Calculations with r2SCAN, run in VASP, are used to locate the biaxial strain in the (001) plane at which the volume per atom of Al2WMo (C2/m) comes to 14.96 Å³, with a tolerance of 0.04 Å³. Calculations are available at -2, -1, 0, +1 and +2 % and at no other settings.

We begin at 0 %, where the calculation yields 15.15 Å³.

So far the result is too high. It is known that stretching a crystal usually gives it more volume, and this points the search toward -1 %. The value there is 14.94 Å³.

Since this falls within the tolerance, the search is complete.